**Strain along [001] under uniaxial stress needed for a given density of states near the Fermi level of Nb3Au2 (I4/mmm)**

This search looks for the strain along [001] under uniaxial stress at which Nb3Au2 (I4/mmm) has a density of states near the Fermi level of 0.638 states/eV per atom, within 0.004 states/eV per atom. Each run uses OFR2 in VASP 6.6.1. Runs are available only at -3, -1.5, 0, +1.5 and +3 %.

At 0 %, the first run gives 0.679 states/eV per atom. The value is above the target. The direction is not yet known. A second run at +3 % gives 0.717 states/eV per atom. A straight line through the last two results meets the target near -3.2 %. The run at -3 % gives 0.636 states/eV per atom. This value lies close enough to the target of 0.638 states/eV per atom. The search is complete.